I want the mean nearest-neighbour distance of Hf2Cu (I4/mmm) to come to 2.80 Å, within 0.01 Å, and I search for the thickness of a film with (001) faces that achieves this with PBE calculations in VASP. You can choose among 5.6, 11.2, 16.8 and 22.3 Å, since these are the settings at which runs can be done.

Starting at 22.3 Å, I obtain 2.83 Å.

My first run already used a setting at one end of the range, and its value came out too high. That leaves only settings on one side, so I try 11.2 Å next. It gives 2.80 Å. That is within the tolerance, which ends the search.